Search among single layers for a target ionisation energy

The ionisation energy was to come to 6.47 eV, within 0.10 eV, for one of 15 single layers. The candidates were calculated singly with rSCAN in GPAW. The structures used here came from an earlier relaxation with PBEsol. The table below lists the band gap of each candidate, taken from earlier calculations.

```
candidate   band gap (eV)
InCl3               4.618
SnI2                2.307
SnPbSeS             1.307
Zr2SeS3             1.030
BiCl3               3.798
WO2                 1.568
GeO                 2.591
MnCdBr2Cl2          2.829
ZrHfSnSe6           0.906
In4BrCl3            2.775
CdI2                2.924
CoClO               0.672
MoO2                1.079
CrGeTe3             0.518
RhSbS4              0.300
```

Previous results for single layers indicated that the ionisation energy mostly rose with the band gap, those with a larger band gap having a higher ionisation energy. The search followed this. The calculation for RhSbS4, taken first, gave 5.95 eV. The value was below the target. A larger band gap was needed, and Zr2SeS3, at 1.030 eV, gave 6.39 eV. This one fell within the tolerance and was taken as the result of the search for 6.47 eV.